We have 15 crystals of space group R3m that contain tin. We look for one with a density of states near the Fermi level of 0.218 states/eV per atom, within 0.010 states/eV per atom. Each candidate is calculated separately with PBE, using FLEUR. The atomic positions and cells had already been relaxed with PBEsol.

The mean atomic mass of each candidate is already known. It is listed below.

```
candidate    mean atomic mass (u)
Cu2AgSn                     88.42
Ag3Au3Sn2                  143.99
Li4Au2SnPb                  93.45
Cu2Ag3AuSn2                110.64
SnPbPCl                     98.08
Cu2Ag3PdSn2                 99.32
Zn2Sn2C3                    57.74
GeSn2C                      80.52
GeSnPCl                     64.44
Cu3Ag3Sn2                   93.96
AgAu2Sn                    155.13
Li4InAu2Sn                  81.90
Zn3Pt3Sn2                  127.35
NiCu2Ag3Sn2                 93.35
Sn5Bi3                     152.56
```

What do earlier results tell us? For crystals of space group R3m that contain tin, the density of states near the Fermi level is mostly higher when the mean atomic mass is higher. We pick candidates with this in mind. For Cu2Ag3PdSn2, the first candidate, we get 0.293 states/eV per atom. The value exceeds the target. Next is GeSn2C, with a lower mean atomic mass, namely 80.52 u. The calculation gives 0.192 states/eV per atom. By a linear estimate, the target needs a mean atomic mass of about 85.36 u. The nearest crystal left is Cu2AgSn, with 88.42 u. Its value is 0.220 states/eV per atom. This crystal meets the target of 0.218 states/eV per atom. We stop after three runs.